Finding the strain along [11-20] under uniaxial stress that sets the mean nearest-neighbour distance of ZnCdTe2 (P3m1)

The target is a mean nearest-neighbour distance of 2.740 Å for ZnCdTe2 (P3m1), with a tolerance of 0.001 Å. The strain along [11-20] under uniaxial stress is varied, and each setting is calculated with MACE-MPA-0 in MACE 0.3.16. Only the values -3, -2, -1 and 0 % can be sampled in the calculations.

A first run at −2 % yields 2.736 Å.

The value is too low at this point. We moved to −1 %, since stretching a crystal usually moves its atoms apart. The new value is 2.740 Å. The value is within the tolerance. No further runs are needed. The search took two runs.